# Crystals of space group R-3 screened by band gap

Which of 9 crystals of space group R-3 has a band gap of 4.489 eV, within 0.200 eV? We calculate the band gap with BLYP in Quantum ESPRESSO, one candidate at a time. The structures used here come from an earlier relaxation with PBEsol.

Each candidate comes with a known mean atomic mass, listed here:

```
candidate  mean atomic mass (u)
NaPF6                      21.0
LiNbO3                     29.6
NaBiF6                     43.2
La2ScAlO6                  44.6
NaMo6Se8                   82.0
NaAsF6                     26.5
NaNbO3                     32.8
CdTiO3                     41.7
CdSnO3                     55.8
```

To choose, we use what earlier results show for crystals of space group R-3. Those with a higher mean atomic mass mostly have a smaller band gap.

We begin with NaPF6 and get 7.442 eV. Too high. The next candidate should have a higher mean atomic mass. We choose La2ScAlO6, whose mean atomic mass is 44.6 u, and get 4.487 eV. This is the crystal we were looking for.